We want a crystal with a minimum direct gap of 0.48 eV, give or take 0.09 eV, from a set of 12 crystals of space group P3m1. Each candidate gets its own TPSS calculation in VASP. The geometries used here had been relaxed with PBEsol first. The candidates and their known mean atomic mass are as follows.

| candidate | mean atomic mass (u) |
|---|---|
| Si5Ge3 | 44.8 |
| Si7Ge5 | 46.6 |
| MgZn3Se2S2 | 55.3 |
| Al3AsP2 | 36.3 |
| Ga3As2P | 65.0 |
| Mg8Se3S5 | 37.0 |
| BePbSeS | 81.8 |
| AlGa7N8 | 39.2 |
| LaScO3 | 46.4 |
| AlB3P2N2 | 18.7 |
| Ga2InN3 | 49.4 |
| GePb2Te3 | 145.0 |

For crystals of space group P3m1, the mean atomic mass and the minimum direct gap have mostly moved in opposite directions in earlier results. So we pick candidates with that in mind.

The search opens with AlGa7N8, whose minimum direct gap is 2.04 eV.

That is too high, so next is a crystal with a higher mean atomic mass. This is BePbSeS, at 81.8 u, and it gives 0.75 eV.

The last result sits above the target. Next comes GePb2Te3, with its higher mean atomic mass of 145.0 u, and it gives 0.54 eV.

This is the one. No further candidates are needed.